The aim was to find which of 10 crystals that contain indium had a band gap of 1.26 eV, within 0.07 eV. The band gap was calculated with LDA in SIESTA for one candidate at a time. The atomic positions and cell shapes were taken from an earlier relaxation with PBE.

The mean atomic mass of each candidate was already known and is listed in the following table.

```
candidate           mean atomic mass (u)
Al4InAs2P3 (R3m)                    46.6
ScAlIn2N4 (P4mm)                    44.7
ScIn3O6 (R32)                       48.5
In5As2P2N (R3m)                     80.0
AlIn2Sb3 (I-4m2)                   103.7
AlInO3 (R-3)                        38.0
AlGa2In3AsP5 (P1)                   61.7
Ca2InAuO4 (P4/mmm)                  57.0
InTe (NiAs type)                   121.2
AlGaIn2O6 (Cm)                      42.2
```

In earlier results for crystals that contain indium, crystals whose mean atomic mass was higher mostly had a smaller band gap. Candidates were chosen with this in mind.

The first candidate was AlIn2Sb3, whose band gap came out as 0.00 eV. As the value fell short of the target, the next candidate was Ca2InAuO4, whose mean atomic mass was lower at 57.0 u. The result was 0.00 eV. Being too low, the result led to the choice of AlInO3, a crystal with a lower mean atomic mass of 38.0 u, which yielded 2.30 eV. A straight line through the last two results put the target at a mean atomic mass of about 46.6 u. Of the candidates left, Al4InAs2P3 came nearest, at 46.6 u, and it gave 1.25 eV. This crystal satisfied the requirement of 1.26 eV, and the search closed after four runs.